Films with (10-10) faces that contain bromine screened for a wanted ionisation energy

Which of 9 films with (10-10) faces that contain bromine has an ionisation energy of 7.0 eV, within 0.1 eV? We calculated the ionisation energy with PBEsol in VASP, one candidate at a time. Earlier calculations provide the band gap for all candidates. The table lists them.

```
candidate	crystal structure	film	band gap (eV)
CsCdBr3(10-10)	P6_3/mmc	6.6 Å	3.2
Ba3BrCl5(10-10)	–	14 Å, Br at the surface	4.4
Cs2ScCoBr6(10-10)	P-3m1	13.1 Å	0.9
Zn6As3BrCl2(10-10)	P31m	6.2 Å	1.4
Cs2MgCdBr6(10-10)	P-3m1	6.6 Å	3.5
Sr2MgH5Br(10-10)	–	9 Å, Br at the surface	2.0
MgSn2Br6(10-10)	P-31m	12.3 Å	2.0
RbZnBr3(10-10)	P6_3/mmc	19.1 Å	3.1
LiBr(10-10)	wurtzite	14.3 Å	4.8
```

Among films with (10-10) faces that contain bromine, a larger band gap mostly goes with a higher ionisation energy, according to earlier results. This trend guided the search.

For Sr2MgH5Br(10-10), the first candidate, the ionisation energy is 4.5 eV.

The value is too low. The next candidate, Ba3BrCl5(10-10), has a larger band gap of 4.4 eV and gives 6.9 eV.

It is therefore the crystal we were looking for. The search took two runs.